**Which of the crystals of space group P1 has the wanted Young's modulus?**

Here we search among 10 crystals of space group P1 for one with a Young's modulus of 86.89 GPa, within 7.00 GPa. Each candidate is calculated in turn with PET-OMAD-S in UPET 0.3.1. For each candidate, the mean nearest-neighbour distance is available from previous calculations and is listed below.

| candidate | mean nearest-neighbour distance (Å) |
|---|---|
| LiZnPTe3Se | 2.4219 |
| Mg4SiGe2SnN8 | 1.8921 |
| HfSi2Ge2SnN8 | 1.8004 |
| ScAl6GaN8 | 1.9043 |
| InAgTeSe | 2.7798 |
| AlIn4SbAs3P | 2.5303 |
| B3P2C6N | 1.6363 |
| Cd2SiGeAs3P | 2.3813 |
| Mg2WMoH4O10 | 1.5404 |
| Al3GaIn8P12 | 2.4390 |

Earlier results for crystals of space group P1 show that those with a larger mean nearest-neighbour distance mostly have a lower Young's modulus, and we use this to guide the choice.

1. Our first choice is B3P2C6N. Its Young's modulus is 634.30 GPa.
2. The result is above the target, so we pick a crystal with a larger mean nearest-neighbour distance. InAgTeSe, at 2.7798 Å, gives 63.44 GPa.
3. That is too low, so next comes a crystal with a smaller mean nearest-neighbour distance: AlIn4SbAs3P, whose mean nearest-neighbour distance is 2.5303 Å. It gives 67.30 GPa.
4. The value is too low. Al3GaIn8P12 has a smaller mean nearest-neighbour distance, namely 2.4390 Å, so it comes next, giving 85.64 GPa.

The value agrees with the target within the tolerance, and the search is complete after four runs.